Which biaxial strain in the (001) plane brings the minimum direct gap of Si (diamond) to 3.20 eV? We accept anything within 0.01 eV. To find out, we run mBJ in VASP. The atoms were not relaxed in these runs. That step had been done before, with PBEsol. The catch is that runs exist for -2.4, -1.6, -0.8 and 0 % and for nothing in between.

Start with -1.6 %. The value comes out at 3.10 eV. That is too low. One run does not tell us which way to go, so we try -2.4 %. It gives 3.05 eV.

A linear estimate from the last two points puts the target near 0.00 %. We run at 0 %, the closest available setting. That gives 3.20 eV. That result falls inside the tolerance. The search ends here, with three runs in total.